**Screening crystals that contain calcium by elastic constant C13**

Among 12 crystals that contain calcium, we looked for one with an elastic constant C13 of 27.84 GPa, allowing 2.00 GPa, and evaluated the candidates one by one with MACE-MPA-0 in MACE.

For each candidate the volume per atom is already known from earlier calculations:

```json
[
  {"candidate": "CaMgNb2P4 (P4/mmm)", "volume per atom (Å³)": 18.255},
  {"candidate": "CaCu2PbSe4 (P4/mmm)", "volume per atom (Å³)": 24.016},
  {"candidate": "Ca2Zn2CdO5 (R3m)", "volume per atom (Å³)": 15.588},
  {"candidate": "CaGa2Si2O8 (P-3c1)", "volume per atom (Å³)": 13.832},
  {"candidate": "CaSnO2 (R3m)", "volume per atom (Å³)": 17.158},
  {"candidate": "CaMgTi2P4 (P4/mmm)", "volume per atom (Å³)": 18.024},
  {"candidate": "SrCaPt3O8 (R3m)", "volume per atom (Å³)": 14.122},
  {"candidate": "Sr2CaTe3 (P-3m1)", "volume per atom (Å³)": 36.185},
  {"candidate": "BaCaZn2Ge2 (P-6m2)", "volume per atom (Å³)": 25.189},
  {"candidate": "Ca8Sb4H2O (I4/mmm)", "volume per atom (Å³)": 24.399},
  {"candidate": "CaNiO2 (R-3m)", "volume per atom (Å³)": 11.532},
  {"candidate": "CaPt3PbO8 (R3m)", "volume per atom (Å³)": 14.298}
]
```

The choice is guided by earlier results for crystals that contain calcium, in which a larger volume per atom mostly came with a lower elastic constant C13.

Starting with Ca2Zn2CdO5, we obtain 60.28 GPa. Too high, so a larger volume per atom was needed next. BaCaZn2Ge2, with a volume per atom of 25.189 Å³, yields 28.00 GPa. That is close enough to the target, 27.84 GPa, and the search ends with this crystal after two runs.